## Selecting one of the crystals of space group Pnma by its volume per atom

I looked for a crystal among 11 crystals of space group Pnma with a volume per atom of 31.7 Å³, within 0.8 Å³, calculating the volume per atom for one candidate at a time with PET-OMAD-S in UPET.

I used the already known mean atomic masses of the candidates, collected in the following table.

```
candidate  mean atomic mass (u)
Ba2Si                       101
TiCoSi                       45
MoP                          63
BaZrSe3                      93
WP                          107
IrGe                        132
ReP3                         70
In2Se3                       93
CrP                          41
TlPbBr3                     130
Ca2Si                        36
```

I picked the next candidate using a trend seen in earlier results for crystals of space group Pnma, where those with a higher mean atomic mass mostly also have a larger volume per atom. Starting with ReP3, I obtain 15.3 Å³. The value is below the target. Moving to a higher mean atomic mass, I calculated TlPbBr3, whose mean atomic mass is 130 u, and found 32.1 Å³. For TlPbBr3, I obtain 32.1 Å³, which satisfies the target after two runs.